Among 13 crystals of three elements, a crystal with a band gap of 4.36 eV, within 0.20 eV, was sought. The band gap was calculated for one candidate at a time with vdW-DF-cx in SIESTA. Prior to these calculations, the crystal structures were relaxed with PBEsol. Known values of the mean atomic mass for the candidates are as follows.

```
candidate  structure  mean atomic mass (u)
ZrGeO4        I4_1/a                 37.98
Pd6Si2Ge         P-6                 85.26
CuAsS           Pnma                 56.84
ZnSnO3           R32                 46.42
Ge2SiN4           Pm                 32.77
Zn4CdSe5         R3m                 76.88
MgCo6Ge6      P6/mmm                 62.59
V4Ge5Sn         Imm2                 68.56
BaLi4P2     I4_1/amd                 32.43
Ba3SiO5       I4/mcm                 57.79
Li4ZrO4         Cmcm                 20.33
GeSnPb3           Cm                162.59
NiIr2Si6      I4/mmm                 67.96
```

Among crystals of three elements, a higher mean atomic mass has mostly gone with a smaller band gap in earlier results, and the selection was made accordingly.

The first candidate is CuAsS, with a band gap of 0.00 eV. To raise the result, a candidate with a lower mean atomic mass was selected: Li4ZrO4, with 20.33 u. It gives 4.48 eV. This crystal is the one sought, and the search ends after two runs.